## Bi2SeO2 (I4/mmm): setting the volume per atom by adjusting the pressure

The aim was a volume per atom of 18.456 Å³ for Bi2SeO2 (I4/mmm), within 0.040 Å³, by adjusting the pressure. All runs were MACE-MPA-0 calculations in MACE. I should mention that I'm limited to 0, 1.5, 3 and 4.5 GPa, and runs at any other setting aren't possible.

The first run, at 0 GPa, gave 19.065 Å³. Because pressure lowers the volume per atom, a value that is too high tells you which side of the range to search. I therefore went to 3 GPa and got 18.458 Å³. That falls within the tolerance, so no further runs were needed.